This page records a search for the biaxial strain in the (0001) plane that brings the minimum direct gap of Ga3AsP2 (P3m1) to 2.22 eV (tolerance 0.02 eV), using HSE06@PBE as implemented in GPAW. All calculations start from structures relaxed with PBEsol. The setting may take the values -1.6, -0.8, 0, +0.8 and +1.6 % and no others.

The value obtained at 0 %, the starting point, is 2.11 eV. The result lies too low, and one run alone does not indicate the direction of change. A second calculation at +0.8 % yields 2.02 eV. According to a straight line through the last two values, the target should be met at roughly -0.98 %. The run at -0.8 %, the nearest setting available, gives 2.18 eV. Continuing beyond the last setting to -1.6 % gives 2.23 eV, as the previous step had not gone far enough. As this lies within the tolerance around the target value, 2.22 eV, the search stops here after four runs. Between the runs, interpolation gives about -1.440 % as the setting for precisely 2.22 eV.